**Finding the share of Al replaced by Ga that gives AlIn3As4 (R3m) a chosen density**

My aim was to find the share of Al replaced by Ga for which the density of AlIn3As4 (R3m) comes to 5.237 g/cm³ with an accuracy of 0.010 g/cm³. I did this with MACE-MPA-0 in MACE. I could only run the calculations at 0, 33.3, 66.7 and 100 %.

At 33.3 %, where I began, the value came out as 5.061 g/cm³.

The first result was too low. To see which direction would bring it up, I also calculated at 0 % and got 4.977 g/cm³.

That step took me further from the target. I therefore went to the other side and calculated at 100 %, getting 5.233 g/cm³.

At 100 % I got 5.233 g/cm³, which meets the target, so the search ended here after three runs.